This search looks for the strain along [010] under uniaxial stress at which the volume per atom of Cr2AsP (Pmn2_1) comes to 13.309 Å³, to within 0.009 Å³. PBE calculations, run in VASP. Runs are possible only at 0, +1, +2 and +3 %.

Starting at 0 %: 13.243 Å³. Current result: too low. Because stretching a crystal usually gives it more volume, +1 % is the setting to try next. The run gives 13.312 Å³. The target is met within tolerance after two runs. No further runs.